## Looking among films that contain cadmium for a given electron affinity

Question: which of the 10 films that contain cadmium has an electron affinity of 4.161 eV, within 0.040 eV? I calculate the electron affinity with LDA in VASP, one candidate at a time. Before these calculations I had relaxed all crystal structures with r2SCAN.

For each candidate the band gap is already known from earlier calculations, as follows.

| candidate | crystal structure | film | band gap (eV) |
|---|---|---|---|
| MgCdTe2(11-20) | P3m1 | 6.9 Å | 2.032 |
| CdS(10-10) | wurtzite | 3.6 Å | 1.870 |
| BeCdHgSe3(11-20) | P3m1 | 8.1 Å | 1.248 |
| Cd2TeSe(010) | Pmn2_1 | 8.9 Å | 1.189 |
| CdSnAs2(11-20) | R-3m | 4.0 Å | 1.172 |
| Cd3SeS2(100) | Imm2 | 8.4 Å | 1.432 |
| Cd5Te4Se(100) | I-4m2 | 9.1 Å | 1.181 |
| Cd3Te2Se(010) | Imm2 | 20.2 Å | 0.722 |
| CsCdBr3(10-10) | P6_3/mmc | 6.6 Å | 3.037 |
| CdPb4Te4S(11-20) | R3m | 8.8 Å | 0.944 |

In earlier results for films that contain cadmium, band gaps and electron affinities mostly move in opposite directions, a larger band gap with a smaller electron affinity. That guides which candidate I try.

The first crystal I calculate is Cd2TeSe(010), with an electron affinity of 4.476 eV. The result is too high. Next is Cd3SeS2(100), with a band gap of 1.432 eV, which is larger. It gives 4.677 eV. For Cd3SeS2(100) the value went the wrong way despite its band gap, so the rule of thumb does not hold every time. The search continues. Since the value is too high, I pick MgCdTe2(11-20), whose band gap is larger at 2.032 eV. Result: 3.801 eV. A straight line through the last two results puts the target at a band gap of about 1.785 eV. Of the candidates left, CdS(10-10) is nearest (1.870 eV), and it gives 4.159 eV. That is the one. I stop here.